Matching a target band gap within crystals of three elements

The search covers 9 crystals of three elements. The goal is a band gap of 0.617 eV within 0.080 eV, calculated for each candidate in turn with WC in PySCF 2.15.1. You start from structures that were already relaxed with PBEsol.

For each candidate you already know the mean atomic mass, as listed here.

| candidate | structure | mean atomic mass (u) |
|---|---|---|
| YNiBi | half-Heusler | 119 |
| LiGdAg2 | P4/mmm | 95 |
| Al3GaSb4 | Pm | 80 |
| In2AsP | P-4m2 | 84 |
| Cs2PtCl6 | Fm-3m | 75 |
| ScAlN2 | P-4m2 | 25 |
| Nb6GaSn | Pm-3 | 93 |
| AlIn3N4 | P-43m | 53 |
| Ga3InN4 | P-43m | 48 |

The choice follows a trend from earlier results for crystals of three elements. Where the mean atomic mass is higher, the band gap is mostly smaller. You start with In2AsP, which gives 0.000 eV. Too low, so you choose AlIn3N4, whose mean atomic mass is lower at 53 u. The calculation gives 0.489 eV. A linear estimate from the last two results points to a mean atomic mass near 45 u. The closest remaining candidate is Ga3InN4 (48 u), which yields 0.925 eV. After three runs, the search stops. The results and the search rule put the mean atomic mass of the wanted crystal between 48 u and 53 u. No untried candidate falls in this window, so the search returns no crystal. Of all results, AlIn3N4 comes closest, with 0.489 eV.